The task is to locate the share of As replaced by Sb at which GaAl3As4 (Amm2) reaches a lattice parameter a of 4.110 Å, with a tolerance of 0.020 Å. Calculations were done with PBEsol in VASP. Only the following settings can be checked: 0, 25, 50, 75 and 100 %.

At 75 %, the starting point, the result is 4.276 Å.

Since the value is too high and the direction is not yet known, a second run was made at 25 %. It gives 4.103 Å.

Since this is within tolerance, the search ends after two runs.

Between the runs, interpolation puts exactly 4.110 Å at about 27.0 %.